There are 11 crystals that contain magnesium to choose from. We want one with a density of 5.912 g/cm³, give or take 0.100 g/cm³. We calculate one candidate at a time with PBEsol in the unnamed plane-wave code.

The following table lists the mean atomic mass of the candidates, which is already known.

| candidate | structure | mean atomic mass (u) |
|---|---|---|
| Mg3N2 | R-3c | 20 |
| Mg2CdHg2Te5 | I-4m2 | 120 |
| MgZn2Cu | P4/mmm | 55 |
| Mg2Zn3CdO6 | R3 | 38 |
| MgNi2Sn | Heusler | 65 |
| MgZn3Te4 | P6_3mc | 91 |
| Mg4ZnCdO6 | Pm | 31 |
| MgZn3C4N8 | R-3m | 24 |
| MgZn4CdO6 | Cm | 41 |
| Mg3Hg3Te4Se2 | P3m1 | 112 |
| Mg2GeO4 | I-42d | 26 |

The choice was guided by earlier results for crystals that contain magnesium. In that group, those with a higher mean atomic mass mostly have a higher density.

We start with MgZn3C4N8. The result is 3.736 g/cm³.

The result is below the target. The next candidate should have a higher mean atomic mass. We choose MgZn3Te4, at 91 u. It gives 5.186 g/cm³.

Since the result is too low, we look for a higher mean atomic mass. Mg3Hg3Te4Se2 has 112 u. Its result is 5.893 g/cm³.

It meets the target within the tolerance. The search needed three runs to find this crystal.